Goal: among 12 crystals of three elements, find one with a density of 6.035 g/cm³, within 0.300 g/cm³. Density is calculated one candidate at a time with PBE in GPAW 26.7.0. Known mean atomic mass for each candidate:

| candidate | structure | mean atomic mass (u) |
|---|---|---|
| KLiBr2 | P4/mmm | 51.5 |
| Cd6TeS5 | P3m1 | 80.2 |
| Li4ICl3 | R-3m | 32.6 |
| Hf3NbC4 | Pm-3m | 84.6 |
| Al3AsP2 | P3m1 | 36.3 |
| AlTlBi2 | P4/mmm | 162.3 |
| W2SiN | P4/mmm | 102.4 |
| CdCuO2 | R3m | 52.0 |
| Ge3SnO8 | C2/m | 38.7 |
| Co6WMo | P-6m2 | 79.2 |
| Zr2InNi2 | P4/mbm | 82.9 |
| NiPt3Si4 | Pm | 94.5 |

Earlier results on crystals of three elements show a trend: where mean atomic mass is higher, density is mostly higher. Candidates are chosen with this in mind.

Run 1, Co6WMo: 11.361 g/cm³. Result too high. Next candidate Li4ICl3, mean atomic mass 32.6 u, lower than before. Result 2.764 g/cm³. The last two points, joined by a straight line, reach the target at mean atomic mass ≈ 50.3 u. Next KLiBr2 (51.5 u): 3.120 g/cm³. This lies below the target. A crystal with a higher mean atomic mass is tried next: CdCuO2, at 52.0 u. The result is 6.105 g/cm³. This crystal is the one the search was looking for.